# Adjusting the pressure to reach a set mean nearest-neighbour distance in Al2SbP (R3m)

We sought the pressure at which the mean nearest-neighbour distance of Al2SbP (R3m) reaches 2.4447 Å to within 0.0010 Å, using PBE calculations in GPAW. Runs are available at 0, 0.5, 1 and 2 GPa and at no other settings.

The first run was performed at 0 GPa and gave 2.4684 Å. It is known that pressure usually brings the atoms closer together. With the current value too high, the search moved to 0.5 GPa, where the result was 2.4623 Å. From a linear estimate through the last two runs, the target should be reached at roughly 1.94 GPa. At 2 GPa, the closest accessible setting, the value was 2.4454 Å. With this value inside the tolerance, the search was concluded.

A complete record of these runs, given in the order in which they were performed, appears in the table below.

| pressure (GPa) | mean nearest-neighbour distance (Å) |
|---|---|
| 0 | 2.4684 |
| 0.5 | 2.4623 |
| 2 | 2.4454 |